### Adjusting biaxial strain in the (001) plane to reach a target maximum zone-centre phonon frequency without LO shift in In2CoNi (P4/mmm)

At which biaxial strain in the (001) plane does the maximum zone-centre phonon frequency without LO shift of In2CoNi (P4/mmm) reach 198.5 cm⁻¹, within 0.4 cm⁻¹? We answer this with calculations using PBEsol in the unnamed plane-wave code. Only the following settings can be used in a run: -2.4, -1.6, -0.8 and 0 %.

Run 1 is at 0 % and gives 196.6 cm⁻¹.

The result of the first run, made at the edge of the range of settings, was below the target. This leaves settings on one side only. Of these, -0.8 % is run next, with the result 198.3 cm⁻¹. The value is close enough to the target of 198.5 cm⁻¹, so no further run is needed.